We seek a crystal with a transverse speed of sound of 4.7 km/s, within 0.1 km/s, among 16 crystals that contain lithium. Each candidate is calculated in turn with PBEsol, using VASP 6.6.1.

The starting point is the volume per atom of each candidate, taken from earlier calculations. The table lists them.

<table>
<tr><th>candidate</th><th>volume per atom (Å³)</th></tr>
<tr><td>BaCaLi2H6 (Fm-3m)</td><td>10.771</td></tr>
<tr><td>Li2HgSiTe3S (Cm)</td><td>26.997</td></tr>
<tr><td>LiZnAs (half-Heusler)</td><td>16.964</td></tr>
<tr><td>NaLi2Sb (Heusler)</td><td>19.430</td></tr>
<tr><td>LiTlC (half-Heusler)</td><td>13.980</td></tr>
<tr><td>Li5TiAs2N (P4/mmm)</td><td>13.405</td></tr>
<tr><td>LiGa (Fd-3m)</td><td>14.546</td></tr>
<tr><td>LiZnF3 (Pnma)</td><td>10.278</td></tr>
<tr><td>Li2Zn (P6/mmm)</td><td>14.759</td></tr>
<tr><td>Li2InPb (Heusler)</td><td>20.117</td></tr>
<tr><td>LiGa3 (Cu3Au type)</td><td>15.915</td></tr>
<tr><td>LiZnSb (half-Heusler)</td><td>20.877</td></tr>
<tr><td>LiGeBSe4 (I-4)</td><td>22.123</td></tr>
<tr><td>Li2AlGaO4 (C2/m)</td><td>8.462</td></tr>
<tr><td>Li3N (P6_3/mmc)</td><td>8.428</td></tr>
<tr><td>LiAlS2 (P3m1)</td><td>19.495</td></tr>
</table>

Among crystals that contain lithium, a larger volume per atom mostly goes with a smaller value of the transverse speed of sound, according to earlier results. The search uses this relation.

The search starts with LiZnAs, which gives 3.0 km/s. The value falls short of the target, so the search moves to a smaller volume per atom. The next candidate, Li2AlGaO4, has 8.462 Å³. It yields 4.7 km/s. It meets the target of 4.7 km/s within the tolerance. The search ends after two runs.